## Cu3Ag3N2 (P-4m2): adjusting the strain along [110] under uniaxial stress to reach a set transverse strain

Problem: at which strain along [110] under uniaxial stress does the transverse strain of Cu3Ag3N2 (P-4m2) reach 0.7 %, within 0.1 %? We answer this with PET-OMat-S calculations in UPET. Calculations are available only at the following settings: -1.5, -0.75, +0.75 and +1.5 %.

The first run, at +0.75 %, gives -0.3 %. Recall that a crystal that is stretched in one direction usually shrinks across it. The value so far being too low, the next run takes -1.5 %, and the result is 0.7 %. Here the result meets the target within the tolerance, and the search is complete after two runs.